The aim is to find, among 11 crystals that contain indium, one with a volume per atom of 12.04 Å³, within a tolerance of 0.60 Å³. The calculations use PBE in the unnamed plane-wave code and are done one candidate at a time.

The mean atomic mass of each candidate is already known and is listed below.

| candidate | mean atomic mass (u) |
|---|---|
| AlIn (CsCl type) | 70.9 |
| GaIn2As2N (Imm2) | 77.2 |
| Na2InPb (P6_3/mmc) | 92.0 |
| GaIn2BN4 (Pm) | 45.8 |
| Mn2In2N3Cl3 (P-6m2) | 48.8 |
| InCuO2 (R3m) | 52.6 |
| Al2Ga3InN6 (P3m1) | 38.5 |
| Ga3InSb2As2 (P3m1) | 89.7 |
| ZrHf3In6Au6 (I-42m) | 156.1 |
| InPd2Sb (Pmma) | 112.4 |
| In2Ni3Cu (P-6m2) | 78.2 |

For crystals that contain indium, earlier results suggest that a higher mean atomic mass usually comes with a larger volume per atom, and the search follows this.

Starting with GaIn2As2N, we obtain 22.37 Å³. Since the result exceeds the target, the next choice is Al2Ga3InN6, whose mean atomic mass of 38.5 u is lower. It yields 12.05 Å³. The result for Al2Ga3InN6 is 12.05 Å³, which meets the target of 12.04 Å³ after two runs.